The target was an in-plane stress of 21.497 GPa for WN (P6_3/mmc), within 2.000 GPa, reached by varying the biaxial strain in the (0001) plane. The calculations used PBEsol in VASP 6.6.1. Runs were possible only at -3, -1.5, +1.5 and +3 %.

Run 1 was made at -3 % and gave -28.336 GPa. The value so far was too low. Since more stretching needs more tensile stress, the next run used +1.5 %, which gave 11.404 GPa. The last two results, joined by a straight line, pointed to about +2.6 %. The nearest setting was +3 %, which gave 20.965 GPa. Target met at +3 %, with 20.965 GPa, after three runs.